The aim was to find the biaxial strain in the (001) plane for which the density of NiF2 (rutile) equals 4.99 g/cm³ to within 0.01 g/cm³. To this end, PBEsol calculations were run with VASP 6.6.1. Only the settings -2.4, -1.2, 0, +1.2 and +2.4 % can be used for the runs.

The first run, at 0 %, gave 4.93 g/cm³. So far the result is too low. It is known that stretching a crystal usually lowers its density. Accordingly, -2.4 % is chosen as the next setting, and 5.06 g/cm³ is obtained. A straight line through the last two runs reaches the target at about -1.1 %. The nearest available setting, -1.2 %, was used next and gave 4.99 g/cm³. This lies within the tolerance, and the search is ended.